## Crystals that contain gallium: selection by maximum zone-centre phonon frequency without LO shift

Calculations with PET-OMAD-S+D3(BJ) in UPET are made for one candidate after another, to find which of 15 crystals that contain gallium has a maximum zone-centre phonon frequency without LO shift of 321.0 cm⁻¹ within 20.0 cm⁻¹. From earlier calculations, the candidates have the following values of bulk modulus.

```
candidate    structure  bulk modulus (GPa)
YScGa2N4          R-3m                 206
AlGaInP3          P3m1                  79
AlGaInSb3           Cm                  52
AlGa2As2P         P3m1                  76
Ga2AsP           P-4m2                  75
Ga2In3AsP4        Imm2                  72
YAl2GaN4         P-42m                 169
Y2ScGaN4          P2/m                 179
AlGa5N6             Cm                 193
YAl4GaN6            Cm                 177
Al4GaP5             Cm                  87
Ga4InSb3As2      I-4m2                  56
Ga4SbAs2P        P-42m                  68
AlGaInP3            Cm                  80
Al4Ga3As6N         R3m                  78
```

The choice is guided by earlier results for crystals that contain gallium: in these, a higher bulk modulus mostly accompanies a higher maximum zone-centre phonon frequency without LO shift.

The search begins with Ga2In3AsP4. Its maximum zone-centre phonon frequency without LO shift is calculated as 351.6 cm⁻¹. The value lies above the target. The next candidate has a lower bulk modulus: Ga4InSb3As2, at 56 GPa, which gives 248.6 cm⁻¹. By a linear estimate from the last two results, the target corresponds to a bulk modulus of about 67 GPa. The nearest remaining candidate is Ga4SbAs2P, at 68 GPa. It gives 337.1 cm⁻¹. This matches the target of 321.0 cm⁻¹ within the tolerance, so the search is complete.